The aim is to find the biaxial strain in the (001) plane at which the minimum direct gap of Al4AsP3 (Cm) reaches 1.70 eV, within 0.01 eV. This is determined with PBE+D3 calculations in Quantum ESPRESSO 7.5. All structures used here had previously been relaxed with PBE. Runs are available at 0, +1.2, +2.4 and +3.6 % and at no intermediate or further settings.

The first run, at +2.4 %, gives 1.57 eV. This is too low. Since one run does not show which direction to go, a second run is made at 0 %. It gives 1.73 eV. Since the target is between the values at 0 % and +2.4 %, +1.2 % is chosen next. The result is 1.71 eV. This meets the target within the tolerance. The search stops here, with three runs made in total. By interpolation between the runs, the value 1.70 eV corresponds to about +1.29 %.